Our task is to locate the biaxial strain in the (001) plane that brings the density of WMo3Si8 (C2/m) to 7.39 g/cm³, within 0.02 g/cm³, by means of PBEsol calculations in VASP. Runs may be carried out at -1.6, -0.8, 0, +0.8 and +1.6 %, and at no other settings.

The calculation at +0.8 %, our starting point, gives 7.15 g/cm³.

We know from physics that stretching a crystal usually lowers its density. With the present value too low, the appropriate next setting is 0 %, and the calculation there gives 7.24 g/cm³.

Drawing a straight line through the two most recent points, we expect the target at roughly -1.33 %. The closest setting we can use is -1.6 %. It gives 7.42 g/cm³.

Since the target is bracketed by the runs at -1.6 % and 0 %, the next run is at -0.8 %, between the two. It gives 7.33 g/cm³.

No available setting meets the target of 7.39 g/cm³. It lies between the results for the neighbouring settings -1.6 % and -0.8 %, but both fall outside the tolerance. The nearest result is that for -1.6 %, namely 7.42 g/cm³, and linear interpolation places the target at about -1.33 %.

We now collect the runs described above in a single table, keeping the order in which they were made.

```
strain (%)	density (g/cm³)
0.8	7.15
0	7.24
-1.6	7.42
-0.8	7.33
```